### The biaxial strain in the (0001) plane at which CrMoCN (P3m1) attains a given Fermi velocity

Which biaxial strain in the (0001) plane brings the Fermi velocity of CrMoCN (P3m1) to 4.346 ×10⁵ m/s, within 0.030 ×10⁵ m/s, was established by successive PBEsol calculations with FLEUR. Calculations are available only at -2, -1, 0, +1 and +2 %, so the search is confined to these settings.

The search begins at 0 %, where the value is 4.221 ×10⁵ m/s. To learn how the value responds, a second run at -1 % follows the first, too low, result. It gives 4.325 ×10⁵ m/s. This is close enough to the target of 4.346 ×10⁵ m/s, and the search ended after two runs.